**Search among crystals that contain aluminium for a target band gap**

Among 12 crystals that contain aluminium, a crystal is sought whose band gap is 1.559 eV, within 0.100 eV. Each candidate is calculated in turn with r2SCAN, using VASP. For each candidate, previous calculations provide the mean nearest-neighbour distance, as shown below.

```json
[
  {"candidate": "Al4Ni3Ru", "structure": "P4/mmm", "mean nearest-neighbour distance (Å)": 2.498},
  {"candidate": "Y2AlGaN4", "structure": "P2/m", "mean nearest-neighbour distance (Å)": 2.217},
  {"candidate": "AlNiCu", "structure": "Imma", "mean nearest-neighbour distance (Å)": 2.460},
  {"candidate": "Al3Ga2InN6", "structure": "Cm", "mean nearest-neighbour distance (Å)": 1.913},
  {"candidate": "Sc3Al3In2N8", "structure": "Cm", "mean nearest-neighbour distance (Å)": 2.082},
  {"candidate": "Al2In4Sb3P3", "structure": "Cm", "mean nearest-neighbour distance (Å)": 2.570},
  {"candidate": "AlIn3Cu2Au2Te8", "structure": "C2", "mean nearest-neighbour distance (Å)": 2.653},
  {"candidate": "AlGaBi2Sb4", "structure": "I-42m", "mean nearest-neighbour distance (Å)": 2.781},
  {"candidate": "ErAl3", "structure": "Cu3Au type", "mean nearest-neighbour distance (Å)": 2.967},
  {"candidate": "YAlIn2N4", "structure": "Pm", "mean nearest-neighbour distance (Å)": 2.042},
  {"candidate": "La2ScAl3O9", "structure": "Cmmm", "mean nearest-neighbour distance (Å)": 2.001},
  {"candidate": "GaAl3As4", "structure": "Amm2", "mean nearest-neighbour distance (Å)": 2.456}
]
```

Previous calculations on crystals that contain aluminium show a tendency for the band gap to be smaller when the mean nearest-neighbour distance is larger, and this informs the selection.

1. The first candidate is AlGaBi2Sb4, whose band gap comes out as 0.000 eV.
2. The result falls short of the target, so the search turns to a smaller mean nearest-neighbour distance. With Y2AlGaN4, whose mean nearest-neighbour distance is 2.217 Å, the value is 1.513 eV.

The crystal therefore meets the requirement, and the search stops after two runs.